Screening crystals that contain silicon for a given density

The question is which of 13 crystals that contain silicon has a density within 0.300 g/cm³ of 7.641 g/cm³. SevenNet-l3i5 calculations in SevenNet are done for one candidate at a time. The table lists the mean atomic mass of the candidates, which is already available.

| candidate | mean atomic mass (u) |
|---|---|
| Si3Sn5 (P-43m) | 84.73 |
| Fe3Rh3SiGe2 (P-6) | 72.18 |
| Si6GeSnO16 (Fmmm) | 25.66 |
| Mn2Ni4AuSi (R-3m) | 71.21 |
| ZrHf2SiO8 (P-4m2) | 50.36 |
| Si2CSO (Cc) | 23.25 |
| ZrTi3Si4 (Pmc2_1) | 43.40 |
| NiPt4Si5 (P3m1) | 97.94 |
| Ti7NiSi8 (Pm) | 38.65 |
| Co3NiSi3Ge (R3) | 49.05 |
| Nb2SiN3 (P-3m1) | 42.65 |
| FeCoSi4 (R-3m) | 37.85 |
| SiGeO4 (F-43m) | 27.45 |

For crystals that contain silicon, earlier results indicate that the density is mostly higher when the mean atomic mass is higher. This rule guided the next choice.

For the first candidate, FeCoSi4, the result is 4.876 g/cm³. Too low a value calls for a higher mean atomic mass. The next candidate, Mn2Ni4AuSi with 71.21 u, gives 9.499 g/cm³. A straight line through the last two results puts the target at a mean atomic mass of about 57.80 u. Of the candidates left, ZrHf2SiO8 comes nearest, with 50.36 u, and it gives 7.721 g/cm³. Since the result agrees with 7.641 g/cm³, this crystal is the one that was looked for.